Tuning the mean nearest-neighbour distance of C (diamond) through the biaxial strain in the (001) plane

The aim is to find the biaxial strain in the (001) plane at which the mean nearest-neighbour distance of C (diamond) reaches 1.5488 Å, within 0.0020 Å. Calculations with LDA in VASP 6.6.1 are used to answer this. Only the settings -2.4, -1.2, 0, +1.2 and +2.4 % were available for the runs.

At 0 %, the first calculation gives a value of 1.5317 Å. At this point the result is too low. It is known that stretching a crystal usually moves its atoms apart. This points the search toward +2.4 %, where the value is 1.5531 Å. Since the results at 0 % and +2.4 % bracket the target, +1.2 % is tried next and yields 1.5424 Å. Both neighbouring settings, +1.2 % and +2.4 %, miss the tolerance, although the target of 1.5488 Å lies between their results. The search therefore reports +2.4 % as the closest, with 1.5531 Å. Interpolating linearly between the two results gives an estimate of about +1.9 %.